Picking one of the films with (11-20) faces to match a surface energy

Calculations with MACE-MPA-0 in MACE, done one candidate at a time, were used to find which of 14 films with (11-20) faces has a surface energy of 0.94 J/m², within 0.05 J/m². Each candidate already has a calculated mean nearest-neighbour distance from earlier work. These are the values:

```
candidate        crystal structure    film  mean nearest-neighbour distance (Å)
BaMnO3(11-20)             P6_3/mmc   5.8 Å                                 2.07
Cd4HgS5(11-20)                 R3m   6.2 Å                                 2.52
TeO3(11-20)                   R-3c  12.6 Å                                 1.92
GaInTe2(11-20)                R-3m   4.3 Å                                 2.89
Mg3P2(11-20)                 P-3m1   6.2 Å                                 2.55
TaWN2(11-20)                  P3m1   7.5 Å                                 1.97
LiGaGe(11-20)               P6_3mc   6.3 Å                                 2.61
SrGeTeO6(11-20)               P312   5.1 Å                                 1.90
Cd2AsBr(11-20)                P3m1   8.3 Å                                 2.70
AlNiCu2(11-20)                P3m1   8.0 Å                                 2.42
TiCrCN(11-20)                  R3m   4.4 Å                                 1.95
GaIn2As3(11-20)               P3m1   6.3 Å                                 2.56
MgZnSe2(11-20)                 R3m   8.2 Å                                 2.47
MgCd2O3(11-20)                P3m1   3.4 Å                                 1.99
```

Previous results for films with (11-20) faces say that a larger mean nearest-neighbour distance mostly means a lower surface energy, at least within this group. The search relies on that. GaInTe2(11-20) first: 0.12 J/m². The result is too low. MgZnSe2(11-20), whose mean nearest-neighbour distance is 2.47 Å and so smaller, gives 0.37 J/m². That is below target. Next is BaMnO3(11-20), with a smaller mean nearest-neighbour distance of 2.07 Å. Result: 0.85 J/m². From a straight-line estimate the target should lie at a mean nearest-neighbour distance of about 1.99 Å. Next is MgCd2O3(11-20) (1.99 Å), giving 0.64 J/m². For MgCd2O3(11-20) the value moved away from the target. The tendency with mean nearest-neighbour distance does not hold here. Since the value is too low, a smaller mean nearest-neighbour distance is needed. SrGeTeO6(11-20), with 1.90 Å, gives 0.95 J/m². This crystal meets the target within the tolerance. Total: five runs.